My question here is which of 12 crystals that contain gadolinium reaches a Debye temperature of 293 K, with a tolerance of 10 K. I answered it by calculating candidates one after another with SevenNet-0 in SevenNet 0.13.0. Earlier calculations provide the mean nearest-neighbour distance of every candidate, and I collect them here.

```
candidate,mean nearest-neighbour distance (Å)
LaGdCu2O4 (C2/m),1.961
LaGdY10 (Cm),3.578
GdCN2F (Cmcm),1.665
Gd2TiN3 (Immm),2.271
GdCd2 (cubic Laves),3.145
Gd3GaO6 (Cm),2.088
GdSiO (R-3m),2.332
GdLuO3 (P3m1),2.261
GdAg (CsCl type),3.189
GdY3Al4O12 (Pm),1.994
Gd3TiC (Pm-3m),2.711
LaGdO3 (P3m1),2.367
```

In earlier results for crystals that contain gadolinium, the mean nearest-neighbour distance and the Debye temperature have mostly moved in opposite directions, a larger mean nearest-neighbour distance going with a lower Debye temperature. I follow this trend in picking the next candidate.

The search starts with GdCd2. Its Debye temperature is 147 K.

Since the value falls short of the target, the next candidate should have a smaller mean nearest-neighbour distance. I chose LaGdO3 (2.367 Å) and obtained 266 K.

A linear estimate from the last two results places the target near a mean nearest-neighbour distance of 2.190 Å. The closest remaining candidate is GdLuO3 (2.261 Å), which gives 264 K.

The result for GdLuO3 does not follow the rule of thumb and lies further from the target. The mean nearest-neighbour distance is therefore not the only factor, and I continue. As the value is too low, I went on to Gd3GaO6, whose mean nearest-neighbour distance of 2.088 Å is smaller. The calculation gives 291 K.

The calculation for Gd3GaO6 gives 291 K, which satisfies the target. I needed four runs in all.